**Screening crystals of space group I-42d for a target electronic permittivity**

Task: find which of 14 crystals of space group I-42d has an electronic permittivity of 2.267, within 0.100. The electronic permittivity is calculated for one candidate at a time with PBEsol in Quantum ESPRESSO 7.5. Each candidate's minimum direct gap, as obtained in earlier calculations, is given here.

```
candidate	minimum direct gap (eV)
AgPN2	2.7
ZnGeN2	1.6
SiS2	3.0
SnS2	1.7
MgGeN2	2.6
ZnCN2	3.9
MgSiN2	3.6
Ge2SiN4	2.7
CaSiN2	4.2
SiO2	5.8
YGaN2	2.5
MgZnO2	2.0
LiBO2	7.3
BeGeN2	3.2
```

Among crystals of space group I-42d, earlier results show that a larger minimum direct gap mostly goes with a lower electronic permittivity. This guides the choice of candidates. Run 1: SnS2, giving 5.986. To lower the result, SiO2 is tried, with a larger minimum direct gap of 5.8 eV. It gives 2.241. This is the crystal being looked for. The search ends after two runs.